We ask which of 9 crystals of three elements has a minimum direct gap of 2.56 eV, within 0.09 eV, and calculate the minimum direct gap one candidate at a time with PBE in GPAW 26.7.0. Earlier calculations give the formation energy of each candidate, as the table lists.

| candidate | structure | formation energy (eV/atom) |
|---|---|---|
| CsSrCl3 | P1 | -2.348 |
| Tl3ICl2 | P-6m2 | -0.922 |
| GePb2O6 | C2 | -1.004 |
| PbGeO3 | R32 | -1.157 |
| CdPbTe2 | I4/mcm | -0.289 |
| Cd5PbSe6 | P3m1 | -0.577 |
| CsAgCl2 | Cmcm | -1.260 |
| VCoSi | half-Heusler | -0.554 |
| Ba3Te2Se | P-6m2 | -1.816 |

Earlier results for crystals of three elements show that those with a higher formation energy mostly have a smaller minimum direct gap. This guides the choice of candidates.

The search starts with CdPbTe2 and yields 0.41 eV.

The value falls short, so we move to CsAgCl2, with a lower formation energy of -1.260 eV/atom. It returns 2.62 eV.

This crystal meets 2.56 eV, and the search concludes.